# A target Debye temperature among crystals of space group P-4m2

Which of 10 crystals of space group P-4m2 has a Debye temperature of 236.09 K, within 10.00 K? The Debye temperature is calculated with r2SCAN in the unnamed plane-wave code for one candidate at a time.

The following table gives the known mean atomic mass of each candidate.

```
candidate,mean atomic mass (u)
InAuSb2,138.83
Al2PN,24.74
Gd2O3,72.50
GaInSb2,107.02
Sc2PdPtSb2,105.82
ZrTiNi2Ge2,66.96
In2PN,68.66
Lu2O3,79.59
SiGe2Sn,73.01
AlGa3P4,45.01
```

The choice is guided by earlier results for crystals of space group P-4m2: in these, a higher mean atomic mass mostly comes with a lower Debye temperature.

Calculated first, InAuSb2 gives 113.11 K.

Next, because the value is too low, comes Sc2PdPtSb2, whose mean atomic mass of 105.82 u is lower. Its result is 310.42 K.

Taking a straight line through the last two results, a mean atomic mass of about 118.26 u should meet the target. This makes GaInSb2, at 107.02 u, the next choice, and it gives 229.27 K.

Since this is within the tolerance of the target value, this crystal is the one that was looked for, found after three runs.